We look for an elastic constant C44 of 31.5 GPa, within 6.0 GPa, among 11 crystals of the Cu3Au type. Each candidate is calculated separately. The method is PET-OMAD-S, the program UPET. The volume per atom of every candidate is known from earlier calculations. Here they are.

```
candidate  volume per atom (Å³)
SrBi3                     30.92
Ag3Au                     16.65
Ni3Sn                     12.42
CuMo3                     14.27
ZrAl3                     16.88
Ag3Sn                     18.17
CuAu3                     15.63
Ag3As                     17.01
LaPd3                     17.60
ZrPt3                     15.94
TaIr3                     14.63
```

For crystals of the Cu3Au type, earlier results link volume per atom and elastic constant C44. Where the volume per atom is larger, the elastic constant C44 is mostly lower. This helps us pick candidates.

The search begins with TaIr3, which gives 249.3 GPa.

This lies above the target. So we move to a larger volume per atom. Ag3Sn has 18.17 Å³ and gives 28.5 GPa.

The result is close enough to 31.5 GPa, and the search stops here.